Which biaxial strain in the (001) plane brings CuAu3Sn4 (C2/m) to the wanted mean nearest-neighbour distance

At which biaxial strain in the (001) plane does CuAu3Sn4 (C2/m) reach a mean nearest-neighbour distance of 2.7458 Å, within 0.0020 Å? I worked this out with optB88-vdW calculations in SIESTA 5.4.2. Only -2, -1, 0, +1 and +2 % are available as settings for these runs.

First I tried +1 % and got 2.7790 Å. With the current value too high, and given that stretching a crystal usually moves its atoms apart, the sensible next step was 0 %. It produced 2.7760 Å. That went the right way but not far enough, so I went further, to -1 %. It gave 2.7630 Å. Going by a straight line through the last two points, about -2.3 % should hit the target. The nearest setting, -2 %, gave 2.7460 Å. This lands close enough to the target of 2.7458 Å, and the search ended after four runs.